## Crystals of space group P2/m that contain tellurium with a specified density

Problem: which of 14 crystals of space group P2/m that contain tellurium has a density of 7.7 g/cm³ within 0.1 g/cm³? The density is calculated one candidate at a time with rev-vdW-DF2 in VASP.

The mean atomic mass of each candidate is already known and is listed below.

```json
[
  {"candidate": "GeSn3Te8", "mean atomic mass (u)": 120.80},
  {"candidate": "NbTeS", "mean atomic mass (u)": 84.19},
  {"candidate": "ScSbTeSe2", "mean atomic mass (u)": 90.45},
  {"candidate": "TiPtTe2S2", "mean atomic mass (u)": 93.71},
  {"candidate": "ZrSnTe4", "mean atomic mass (u)": 120.06},
  {"candidate": "NbFeTe2Se2", "mean atomic mass (u)": 93.65},
  {"candidate": "HfVTe4", "mean atomic mass (u)": 123.31},
  {"candidate": "ZrHfTi2Te8", "mean atomic mass (u)": 115.52},
  {"candidate": "TaPtTe2Se2", "mean atomic mass (u)": 131.53},
  {"candidate": "Hf2TeSeS2", "mean atomic mass (u)": 104.61},
  {"candidate": "HfTaTe4", "mean atomic mass (u)": 144.97},
  {"candidate": "TaPt2SnTe8", "mean atomic mass (u)": 142.55},
  {"candidate": "HfSnTe4", "mean atomic mass (u)": 134.60},
  {"candidate": "TaCrTe4", "mean atomic mass (u)": 123.89}
]
```

The choice is guided by earlier results for crystals of space group P2/m that contain tellurium, in which a higher mean atomic mass was mostly accompanied by a higher density. Calculation begins with TaPtTe2Se2, which gives 8.5 g/cm³. The result exceeds the target. The next candidate has a lower mean atomic mass: ZrHfTi2Te8 (115.52 u), giving 6.8 g/cm³. A linear estimate gives about 124.00 u for the mean atomic mass required. Among the candidates not yet calculated, TaCrTe4 is closest at 123.89 u. Its result is 7.7 g/cm³. This crystal is the one sought, and the search ends after three runs.